# Dependence of the transverse strain of CoNiSi4 (R-3m) on the strain along [0001] under uniaxial stress

The question here is which strain along [0001] under uniaxial stress gives CoNiSi4 (R-3m) a transverse strain of -0.32 %, within 0.04 %. It is answered by a series of LDA calculations in CP2K. Calculations are available only at the settings -1.5, -0.75, +0.75 and +1.5 %.

The initial run is made at -1.5 % and gives 0.38 %.

It is established that a crystal that is stretched in one direction usually shrinks across it. Since the value so far is too high, the search moved to -0.75 %, where the calculation gave 0.19 %.

A straight line fitted to the previous two runs crosses the target at about +1.26 %. The next calculation uses the closest available setting, +1.5 %, and yields -0.34 %.

The result falls within the tolerance, which ends the search after three runs.